For Si3Ge3N8 (C2), which biaxial strain in the (100) plane gives a density of 4.74 g/cm³? A result within 0.01 g/cm³ counts. We find out with MACE-MPA-0+D3(BJ) in MACE. The calculations can be done at -3, -2, -1 and 0 %. No other settings are available.

We start at 0 %. The result is 4.67 g/cm³. With the value too low, we look to what we know: stretching a crystal usually lowers its density. This points to -1 %, which gives 4.71 g/cm³. Draw a straight line through the last two results. It hits the target near -1.8 %. We run at -2 %, the closest setting we have, and get 4.76 g/cm³. The settings -2 % and -1 % are neighbours, and the target of 4.74 g/cm³ lies between their results. Neither result is within the tolerance, though. The closest is -2 %, with 4.76 g/cm³. A straight line between the two results reaches the target at about -1.6 %.

All the runs above are gathered in the next table. The order is the order in which they were run.

| strain (%) | density (g/cm³) |
|---|---|
| 0 | 4.67 |
| -1 | 4.71 |
| -2 | 4.76 |